Task: find the strain along [001] under uniaxial stress at which the minimum direct gap of RbF (rock salt) reaches 5.78 eV, within 0.01 eV. Each trial is a vdW-DF-C09 calculation in SIESTA. Keep in mind that calculations are possible at -1, 0, +1 and +2 % only.

At +1 %, the first run gives 5.83 eV. The value is too high. One run alone does not tell the direction, so we try -1 % next and get 5.89 eV. Taking a straight line through the last two points, the target falls at about +2.7 %. Running at the nearest setting, +2 %, gives 5.79 eV. This result lies within the tolerance, and the search ends here.

The table below lists every run described above, in the order in which they were made.

| strain (%) | minimum direct gap (eV) |
|---|---|
| 1 | 5.83 |
| -1 | 5.89 |
| 2 | 5.79 |